## Finding a crystal with a given volume per atom among crystals of space group Cmmm

The target is a volume per atom of 10.84 Å³, with a tolerance of 0.50 Å³, and the candidates are 10 crystals of space group Cmmm. Their volume per atom is calculated one by one with AM05 in Quantum ESPRESSO 7.5.

The following table gives the mean atomic mass of each candidate, which is known beforehand.

| candidate | mean atomic mass (u) |
|---|---|
| HfSnS4 | 70.9 |
| GeSnO4 | 42.6 |
| HfSiO4 | 45.1 |
| HfSnO4 | 60.2 |
| HfTiO4 | 48.4 |
| ZrSnS4 | 56.4 |
| ZrHfO4 | 55.6 |
| ZrSnO4 | 45.7 |
| TiSnO4 | 38.4 |
| Ta2O5 | 63.1 |

The choice was guided by a trend seen in earlier results for crystals of space group Cmmm, namely that a higher mean atomic mass mostly comes with a larger volume per atom.

The search begins with ZrSnO4, for which the calculation gives 12.58 Å³.

As this is above the target, the next candidate is GeSnO4, whose mean atomic mass of 42.6 u is lower. Its calculation yields 10.85 Å³.

Since this lies within the tolerance, the crystal in question is the one sought, and the search stops after two runs.